## Selection by effective hole mass within a set of crystals that contain phosphorus

The goal is to find, among 10 crystals that contain phosphorus, a crystal with an effective hole mass of 0.19 mₑ. A deviation of 0.04 mₑ is accepted. The effective hole mass of each candidate is computed separately with PBEsol in Quantum ESPRESSO.

The band gap of each candidate is known from earlier calculations. The values are listed below.

```
candidate	band gap (eV)
Al3InP4 (R3m)	1.062
NaPCO (R3m)	2.620
Ga3P2N (Cmc2_1)	1.524
Mg3Zn3P4 (P-43m)	0.772
AlGeP (P3m1)	0.623
YPO4 (I4_1/amd)	5.968
Al4Cu2AsPSe4 (C222)	0.770
Ga5AsP4 (R3m)	1.234
Ga2In2AsP3 (Amm2)	0.554
AlB2AsP2 (I-4m2)	0.443
```

Within crystals that contain phosphorus, the band gaps and effective hole masses from earlier results mostly rise together. A larger band gap thus points to a larger effective hole mass. This guides which candidate is tried next.

The calculation for Ga3P2N comes first. It yields 0.49 mₑ. The target is lower than this result. A candidate with a smaller band gap is therefore chosen. Mg3Zn3P4, at 0.772 eV, gives 0.25 mₑ. The target is estimated at a band gap of about 0.584 eV by a straight line through the last two points, and Ga2In2AsP3, with 0.554 eV, is the closest remaining choice. It gives 0.12 mₑ. This is too low. A crystal with a larger band gap is next: AlGeP, with 0.623 eV. It gives 0.16 mₑ. This crystal meets the requirement. The search ends after four runs.